Setting the lattice parameter c of BaLa2TiO6 (R32) by adjusting the pressure

Aim: find the pressure at which BaLa2TiO6 (R32) has a lattice parameter c of 16.0361 Å, within 0.0600 Å, using r2SCAN in the unnamed code. The only available settings are 0, 2, 4 and 8 GPa.

The first run, at 4 GPa, gives 15.5805 Å. Because pressure usually shortens the lattice parameters, a value that is too low points to 2 GPa as the next setting. It gives 15.8546 Å. From the last two runs, a straight line points to about 0.7 GPa. Running at the nearest setting, 0 GPa, gives 16.1565 Å. The search ends without a match. Of 0 GPa and 2 GPa, whose results enclose the target 16.0361 Å, 0 GPa is closer with 16.1565 Å, but still outside tolerance. A linear estimate places the target at about 0.8 GPa.